The task is to find the biaxial strain in the (0001) plane that brings the strain normal to the plane of La2O3 (P6/mmm) to 0.4 %, within 0.1 %. Each run uses MACE-MPA-0 in MACE. Runs are possible at -2, -1, +1 and +2 % only.

The search begins at +1 %, which yields -0.4 %. The value so far is too low. Since a crystal that is stretched in a plane usually gets thinner across it, the search moves to -2 %, which gives 0.9 %. A straight line through the last two runs reaches the target at about -0.8 %. The nearest available setting is -1 %, and it gives 0.4 %. The run at -1 % meets the target of 0.4 % with 0.4 %, after three runs in all.